Which of 12 crystals that contain gallium has a band gap of 0.86 eV, within 0.06 eV? I worked through them one at a time with rSCAN calculations in GPAW. Before these calculations, the geometries had already been relaxed with r2SCAN.

For each candidate I already had the mean atomic mass, shown in this table.

```
candidate           mean atomic mass (u)
Al2GaInSb4 (P3m1)                  90.69
ScAl2GaN4 (P4/mmm)                 28.08
AlGa3SbN3 (Pmm2)                   49.99
Sc5GaN6 (P-6m2)                    31.55
Al2GaInN4 (P3m1)                   36.82
SrGaGeH (P3m1)                     57.75
Ga3Ge2 (P4/mbm)                    70.89
ScGaN2 (P4/nmm)                    35.67
ScAlGaIn3N6 (Cm)                   47.51
ScAl2Ga2InN6 (Cm)                  36.44
Ga4SbAs3 (Pmm2)                    78.18
GaIn2As2N (I-4m2)                  77.20
```

Among crystals that contain gallium, a higher mean atomic mass has mostly gone with a smaller band gap in earlier results. I relied on that when picking candidates. I began with AlGa3SbN3. Its band gap comes out at 0.00 eV. That is too low. The next candidate has a lower mean atomic mass. It is ScAl2GaN4, at 28.08 u, and it gives 1.23 eV. Linearly, the last two results point to a mean atomic mass of about 34.67 u. The nearest remaining crystal is ScGaN2 with 35.67 u. It comes out at 0.83 eV. That matches 0.86 eV, so this is the crystal I was after, found in three runs.